The question is which biaxial strain in the (0001) plane brings the volume per atom of AlInCu2O4 (P-3m1) to 11.90 Å³, with a tolerance of 0.03 Å³. It is answered with PBEsol calculations in VASP. The available settings are limited to -1.6, -0.8, 0, +0.8 and +1.6 %.

The search begins at -0.8 %, which gives 11.62 Å³. The next run uses +0.8 % and gives 11.90 Å³. It was chosen because the value so far is too low and stretching a crystal usually gives it more volume. The result lies close enough to the target of 11.90 Å³, so no further run is needed.